# A target elastic constant C13 among crystals of three elements

We search 12 crystals of three elements for an elastic constant C13 of 112.57 GPa. The tolerance is 7.00 GPa. Candidates are calculated one at a time with vdW-DF-cx in SIESTA 5.4.2. Previous calculations already give one property for each candidate. That property is the volume per atom. The table shows it.

| candidate | volume per atom (Å³) |
|---|---|
| GeSnPb2 (P-4m2) | 35.9 |
| HfMoN2 (P-6m2) | 10.7 |
| Cu2CN2 (I4/mmm) | 12.1 |
| Cu3AgO2 (R-3m) | 14.1 |
| Ta2VC3 (P-6) | 11.1 |
| In2CdTe4 (I-4) | 34.6 |
| AlGa2Sb3 (I-4m2) | 29.7 |
| Ta2VP3 (P-6) | 16.9 |
| MgZnSe2 (R-3m) | 20.0 |
| GePbO2 (P4mm) | 16.3 |
| ScCuSe2 (R-3m) | 24.9 |
| SnSeS (P3m1) | 24.8 |

Among crystals of three elements, a larger volume per atom mostly goes with a lower elastic constant C13. Earlier results show this. It guides which candidate to try next.

We calculate HfMoN2 first. Its elastic constant C13 is 215.14 GPa.

Too high. The next choice is SnSeS, whose volume per atom is larger, at 24.8 Å³. Its result is 17.17 GPa.

The linear estimate from the last two results is a volume per atom of about 18.0 Å³. Among the remaining candidates, Ta2VP3 is nearest, with 16.9 Å³. The result is 114.36 GPa.

So Ta2VP3 is the answer: it gives 114.36 GPa. The search used three runs.